## Screening crystals of space group Pmm2 that contain nitrogen by Debye temperature

The task: find one of 15 crystals of space group Pmm2 that contain nitrogen whose Debye temperature is 596.8 K, within 10.0 K. We calculate candidates one by one with PBEsol in the unnamed code.

For each candidate, earlier calculations provide the volume per atom. We list these values below.

| candidate | volume per atom (Å³) |
|---|---|
| TaWMo2N4 | 10.126 |
| TaMoCN | 10.419 |
| WMoN2 | 9.984 |
| TaNbN2 | 10.646 |
| VMoN2 | 9.139 |
| HfTi2VN4 | 9.631 |
| TiNb3N4 | 10.163 |
| HfTa2NbN4 | 10.876 |
| Ta2WMoN4 | 10.301 |
| NbVN2 | 9.547 |
| AlGaPN | 15.073 |
| Nb3MoN4 | 10.278 |
| TiTaCN | 10.544 |
| HfNbN2 | 11.154 |
| TaWCN | 10.474 |

Among crystals of space group Pmm2 that contain nitrogen, a larger volume per atom mostly goes with a lower Debye temperature, as earlier results show. This guides our next pick. The first candidate is AlGaPN. Its Debye temperature comes out as 544.9 K. The value falls short. We choose HfNbN2, whose volume per atom of 11.154 Å³ is smaller. The calculation yields 598.1 K. This is within the tolerance of the target, and the search stops after two runs.